Which of 10 crystals of space group C2/m has a minimum direct gap of 3.6 eV, within 0.1 eV? Calculations with revTPSS in VASP answer this, one candidate at a time. Before these calculations were made, the structures had been relaxed with a different method, r2SCAN. Each candidate's mean atomic mass is known beforehand, as the following table shows.

<table>
<tr><th>candidate</th><th>mean atomic mass (u)</th></tr>
<tr><td>HfSi3O8</td><td>32.6</td></tr>
<tr><td>Ga2O3</td><td>37.5</td></tr>
<tr><td>Hg2Pb3S5</td><td>118.3</td></tr>
<tr><td>Al2O3</td><td>20.4</td></tr>
<tr><td>Mg2As2O7</td><td>28.2</td></tr>
<tr><td>Zr3HfO8</td><td>48.3</td></tr>
<tr><td>ScIn2BN4</td><td>42.7</td></tr>
<tr><td>CrPb2O5</td><td>68.3</td></tr>
<tr><td>TaNbO5</td><td>50.6</td></tr>
<tr><td>In2O3</td><td>55.5</td></tr>
</table>

Earlier results for crystals of space group C2/m show that those with a higher mean atomic mass mostly have a smaller minimum direct gap. This guides the choice among the candidates.

For the first candidate, Ga2O3, the minimum direct gap is found to be 2.4 eV.

The value is below the target, and the next candidate is therefore Al2O3, whose mean atomic mass of 20.4 u is lower. Its result is 5.1 eV.

Taking the last two results as lying on a straight line, one expects the target near a mean atomic mass of 29.9 u. We therefore calculate Mg2As2O7, whose mean atomic mass of 28.2 u is the closest left, and obtain 3.7 eV.

That agrees with 3.6 eV within the tolerance, so this crystal is the one we were looking for.